At what pressure does the density of NaCl (rock salt) come to 2.353 g/cm³, within a tolerance of 0.020 g/cm³? Calculations with PBEsol in VASP are used to find out. Calculations for this entry are available only at 0, 2, 4 and 6 GPa.

Starting at 0 GPa, the calculation gives 2.217 g/cm³. The value so far is too low, and since pressure raises the density, the next setting to try is 4 GPa, which gives 2.487 g/cm³.

Taking a straight line through the previous two runs, the target falls at about 2.0 GPa, and the closest setting that can be used, 2 GPa, produces 2.365 g/cm³. At 2 GPa the calculation gives 2.365 g/cm³, which is close enough to 2.353 g/cm³. In all, three runs were needed.